Calculations with PBE, run in GPAW, are used to find the biaxial strain in the (010) plane at which HfTiSi2Ge2 (F222) has a strain normal to the plane of 0.25 % to within 0.05 %. The choice of setting is confined to -1.6, -0.8, +0.8 and +1.6 %.

The search starts at +0.8 %, which gives −0.22 %. With the result too low and given that a crystal that is stretched in a plane usually gets thinner across it, the search moves to −1.6 %: 0.49 %. From the last two runs, a linear estimate places the target at roughly −0.79 %. The run at −0.8 %, the nearest setting, yields 0.23 %. The result is close enough to the target, and no further runs are needed.